Finding a match for a specified transverse speed of sound among crystals of space group R3

To find a crystal among 11 crystals of space group R3 whose transverse speed of sound equals 3.23 km/s within 0.08 km/s, we calculated the transverse speed of sound candidate by candidate using PET-OMat-S+D3(BJ) in UPET.

Earlier calculations provide the volume per atom for each candidate, and these values are collected in the following table.

```
candidate   volume per atom (Å³)
Li7VO6                      8.44
Zr3Ge3N8                   12.67
BaHfFe2O6                  12.60
Y4AlGaN6                   15.19
AlGaIn2S6                  19.67
Zr3Si3N8                   11.71
Co4SbAs3S4                 14.51
Ge3Sn3N8                   13.24
AlGa7As6P2                 20.32
Hf3Si3N8                   11.56
Li2ZrSO6                    9.20
```

Among crystals of space group R3, earlier results indicate that a larger volume per atom is mostly accompanied by a lower transverse speed of sound. This relation was used to select the next candidate.

The search started with Li2ZrSO6, whose transverse speed of sound comes out as 4.94 km/s.

The value exceeds the target, and we therefore selected Y4AlGaN6, whose volume per atom of 15.19 Å³ is larger. Its calculation gives 2.73 km/s.

Going by a linear estimate through the last two results, the target lies at a volume per atom near 13.83 Å³. Among the remaining crystals, Ge3Sn3N8 is closest with 13.24 Å³, and it gives 2.93 km/s.

A straight line through the last two results puts the target at a volume per atom of about 10.32 Å³. Of the candidates left, Hf3Si3N8 comes nearest, with 11.56 Å³. It gives 3.28 km/s.

This candidate is accordingly the crystal in question, which brought the search to an end.